The search covers 12 crystals with the half-Heusler structure, with a Fermi velocity of 11.141 ×10⁵ m/s, within 0.400 ×10⁵ m/s, as the aim. One candidate at a time is calculated with WC in GPAW 26.7.0. The table below lists the mean nearest-neighbour distance of every candidate, taken from earlier calculations.

| candidate | mean nearest-neighbour distance (Å) |
|---|---|
| TiAlMo | 2.62 |
| MnPtSn | 2.65 |
| ZnCuN | 2.19 |
| VNiSi | 2.35 |
| TaPtSi | 2.58 |
| TiMoSi | 2.56 |
| TaNiSi | 2.44 |
| InAuSn | 2.86 |
| LiInSn | 2.79 |
| MgAuSn | 2.78 |
| NbNiSi | 2.43 |
| InCuSn | 2.74 |

For crystals with the half-Heusler structure, earlier results show that a larger mean nearest-neighbour distance mostly goes with a higher Fermi velocity, and this guides the choice.

1. Starting with TaNiSi, the result is 3.798 ×10⁵ m/s.
2. The result is too low, which points to a larger mean nearest-neighbour distance. The next candidate is therefore LiInSn, with a mean nearest-neighbour distance of 2.79 Å, and it gives 11.307 ×10⁵ m/s.

The result for LiInSn, 11.307 ×10⁵ m/s, lies within the tolerance, and the search ends after two runs.